This section follows a search through 15 crystals of two elements for a density of 1.779 g/cm³, with a tolerance of 0.300 g/cm³, where each candidate was calculated in turn with SevenNet-0 in SevenNet 0.13.0.

Known values of the mean atomic mass for all candidates are collected in the following table.

| candidate | mean atomic mass (u) |
|---|---|
| Ni3Cu (Cmmm) | 60 |
| InPd (R-3m) | 111 |
| Zn2Al3 (C2/m) | 42 |
| V2Co (I4/mcm) | 54 |
| SiO2 (P6_3/mmc) | 20 |
| Ta5Nb (P2/m) | 166 |
| PdTe2 (Pa-3) | 121 |
| CdO (rock salt) | 64 |
| Nb2O5 (Pmm2) | 38 |
| CoGe (P2_13) | 66 |
| Li3Y (Fm-3m) | 27 |
| ZrNi (Cmcm) | 75 |
| Ge3As4 (I-43d) | 74 |
| Al5Ni (Cmmm) | 32 |
| TiO2 (I4_1/amd) | 27 |

The choice of candidates was guided by a trend seen earlier for crystals of two elements: where the mean atomic mass is higher, the density is mostly higher as well. Starting with Al5Ni, the calculation yields 3.565 g/cm³. To bring the value down, the search moves to a lower mean atomic mass and takes SiO2 (20 u), which gives 1.924 g/cm³. This is the crystal the search was looking for, so no further candidates were examined.